Using r2SCAN in VASP, candidates from 10 crystals that contain aluminium are calculated in turn to find an effective electron mass of 0.525 mₑ, within 0.020 mₑ. Relaxation was done separately, with PBE+D3(BJ), ahead of these calculations. The candidates, with band gap as known from earlier calculations:

| candidate | structure | band gap (eV) |
|---|---|---|
| AlB2PN2 | Cm | 0.9 |
| Al4SeS3 | P-3m1 | 1.6 |
| AlGa2InS4 | P3m1 | 1.3 |
| AlInAg2Cl8 | P-1 | 2.3 |
| Al3B5N8 | Imm2 | 2.1 |
| Al4SeS3 | P-6m2 | 1.6 |
| AlCl3 | C2/m | 5.8 |
| AlGa2InTe4 | P3m1 | 0.5 |
| AlSbTeSe2 | R3m | 0.4 |
| MgAl2SiO6 | P-3m1 | 2.1 |

Among crystals that contain aluminium, a larger band gap has mostly gone with a larger effective electron mass in earlier results, so that guides which candidate to try.

Starting with Al3B5N8: 0.581 mₑ. That is too high, so the next candidate should have a smaller band gap: Al4SeS3 (P-6m2), with 1.6 eV, which gives 0.528 mₑ. This is the crystal sought, and the search ends.